I want the band gap of SiSnC3 (R3m) to come to 0.465 eV, within 0.002 eV, and I search for the pressure that achieves this with LDA calculations in Quantum ESPRESSO 7.5. Runs are available at 0, 4, 8 and 12 GPa and at no other setting.

I begin with 0 GPa, which yields 0.348 eV.

My first run already used a setting at one end of the range, and its value came out too low. That leaves only settings on one side, so I try 8 GPa next. It gives 0.460 eV.

I keep going the same way, to 12 GPa, since the last step was right but too short. It yields 0.466 eV.

This meets the target of 0.465 eV within the tolerance, and the search stops.

By interpolation between runs, the setting for exactly 0.465 eV is about 11.33 GPa.